A crystal with a chosen substitution energy among phosphorus-doped crystals

There are 9 phosphorus-doped crystals to choose from. We want one with a substitution energy of −0.422 eV, give or take 0.100 eV. We calculate one candidate at a time with PBEsol in the unnamed code. For each candidate, the change in volume per atom is already known from earlier calculations. The table shows these values.

| candidate | crystal structure | defect | change in volume (%) |
|---|---|---|---|
| ZnTe | zinc blende | P-doped, cell of 32 atoms | 1.355 |
| TiV3O8 | Cmmm | P-doped, cell of 24 atoms | 12.134 |
| Ti3Se4 | P6_3/m | P-doped, cell of 28 atoms | −0.355 |
| BaRuO3 | P6_3/mmc | P-doped, cell of 30 atoms | 4.161 |
| ZrTe | WC type | P-doped, cell of 36 atoms | −1.101 |
| Sn2Pb5Se3S4 | C2 | P-doped, cell of 28 atoms | −0.666 |
| InN | zinc blende | P-doped, cell of 32 atoms | 3.170 |
| Ti6CN5 | C2/m | P-doped, cell of 24 atoms | 4.872 |
| V2O5 | Pmmn | P-doped, cell of 28 atoms | 1.468 |

Among phosphorus-doped crystals, a larger change in volume per atom mostly goes with a higher substitution energy. This is known from earlier results. It guided my choice. We start with P-doped InN. The result is 0.478 eV. This is too high. So we pick a crystal with a smaller change in volume per atom: P-doped ZnTe, with 1.355 %. It gives 3.373 eV. P-doped ZnTe did not behave as expected. Its result is further from the target. This shows that change in volume per atom is not the only factor. We keep searching. Since the result is too high, we look for a smaller change in volume per atom. P-doped ZrTe has −1.101 %. Its result is −0.449 eV. The value is close enough to −0.422 eV. This crystal is the answer.